Determination of the biaxial strain in the (100) plane that yields a prescribed volume per atom in Sr3SiO (Imma)

At which biaxial strain in the (100) plane does the volume per atom of Sr3SiO (Imma) come to 24.91 Å³, within 0.03 Å³? This is determined below with PET-OMat-S+D3(BJ) in UPET 0.3.1. The settings considered here are restricted to -0.5, 0, +0.5 and +1 %.

Starting at 0 %, the calculation gives 25.11 Å³. It is known that stretching a crystal usually gives it more volume. With the current value too high, the calculation was therefore repeated at -0.5 %, which yielded 24.93 Å³. With this value, the target of 24.91 Å³ is met within the tolerance, so the search was ended after two runs.